**Dependence of the strain normal to the plane of SiGe2Sn (I-42d) on biaxial strain in the (001) plane**

For SiGe2Sn (I-42d), the biaxial strain in the (001) plane was sought at which the strain normal to the plane equals -1.64 % to within 0.30 %, using tblite with GFN1-xTB. Runs can be carried out at -3, -1.5, +1.5 and +3 % and at no other settings.

An initial calculation at +3 % resulted in -3.41 %. It is known that a crystal that is stretched in a plane usually gets thinner across it. Because the current value is too low, -1.5 % was chosen next, and it yielded 1.65 %. From a straight line through the last two points, the target is expected at approximately +1.4 %, so the nearest available setting, +1.5 %, was used next, giving -1.68 %. The target of -1.64 % is thereby met within the tolerance, and the search was stopped.